Finding the thickness of a hydrogen-capped film with (110) faces that gives SnC (zinc blende) a chosen band gap

The question is this. At what thickness of a hydrogen-capped film with (110) faces does the band gap of SnC (zinc blende) reach 3.123 eV, within 0.070 eV? We answer it with HSE06+D3(BJ) calculations in VASP. Before these calculations, each crystal structure had been relaxed with PBEsol. We can only run the calculations at 3.6, 5.3, 7.1 and 8.9 Å.

At 3.6 Å, the starting point, the value is 3.962 eV. The first setting was the outermost one available. Its value was too high. So the remaining choices all lie on one side. We try 7.1 Å next and obtain 2.957 eV. The target lies between the results at 3.6 Å and 7.1 Å. So the next run is at 5.3 Å, between the two. It gives 3.128 eV. This meets the target of 3.123 eV. We stop here.